## The density of crystals that contain oxygen: selection of a crystal with the wanted value

Sought is the crystal among 12 crystals that contain oxygen with a density of 2.931 g/cm³, within 0.200 g/cm³. The density is calculated one candidate at a time with BLYP in VASP 6.6.1.

The mean atomic mass, already known for each candidate, is listed below.

| candidate | structure | mean atomic mass (u) |
|---|---|---|
| MgZnO2 | Pm | 30.4 |
| TiSnPb2O6 | P4/mmm | 67.7 |
| LiTaO3 | R3c | 47.2 |
| PbTiO3 | cubic perovskite | 60.6 |
| ScAlO3 | Cc | 24.0 |
| GeO2 | rutile | 34.9 |
| MgO | zinc blende | 20.2 |
| SiO2 | P3_221 | 20.0 |
| MgO | CsCl type | 20.2 |
| BaTaO3 | cubic perovskite | 73.3 |
| YAlO3 | Cc | 32.8 |
| Sr2TiSnO6 | P4/mmm | 43.8 |

Earlier results for crystals that contain oxygen show that those with a higher mean atomic mass mostly have a higher density. This is used to guide the choice of candidates. The search starts with GeO2, for which 5.732 g/cm³ is obtained. This is too high, so a crystal with a lower mean atomic mass is taken next: SiO2, with 20.0 u. It gives 2.390 g/cm³. From a straight line through the two latest results, a mean atomic mass of about 22.4 u is expected. Of the remaining crystals, ScAlO3 (24.0 u) is nearest, giving 2.635 g/cm³. The linear estimate based on the last two results is a mean atomic mass of 28.8 u. MgZnO2, with 30.4 u, is the closest candidate left, and 4.018 g/cm³ is obtained. The search is recorded as unsuccessful after four runs. The mean atomic mass of the wanted crystal should lie between 24.0 u and 30.4 u, as inferred from the results and the rule that guided the search. Among the untried candidates, none has a mean atomic mass in that range. Of the computed crystals, ScAlO3 came closest, at 2.635 g/cm³.